### Finding a crystal with a target minimum direct gap among crystals that contain germanium

We have 9 crystals that contain germanium and want one with a minimum direct gap of 3.611 eV, give or take 0.100 eV. Each candidate gets its own PBEsol calculation in GPAW 26.7.0. All calculations start from crystal structures that PBE has already relaxed.

Below, each candidate appears with its known mean atomic mass.

```
candidate	structure	mean atomic mass (u)
Si2Ge	P3m1	42.93
GeSn3O8	Immm	46.40
SiGeO4	P-3m1	27.45
GeSn3O8	C2/m	46.40
Ge2SnTe2Se	Cm	99.69
Ge2SnO6	C222	40.00
SiGeSn2O8	I-4	38.84
HfSi2GeO8	R3m	36.27
Si2GeSnO8	Cmm2	31.29
```

Earlier results for crystals that contain germanium show that those with a higher mean atomic mass mostly have a smaller minimum direct gap. This trend guides the choice of candidates.

1. First up is Ge2SnTe2Se, yielding 0.347 eV.
2. The result falls short. The next candidate, GeSn3O8 (Immm), has a lower mean atomic mass of 46.40 u and yields 0.567 eV.
3. Too low. We turn to SiGeO4, whose mean atomic mass is lower at 27.45 u, and obtain 3.583 eV.

The result meets the target of 3.611 eV, so this crystal is the answer.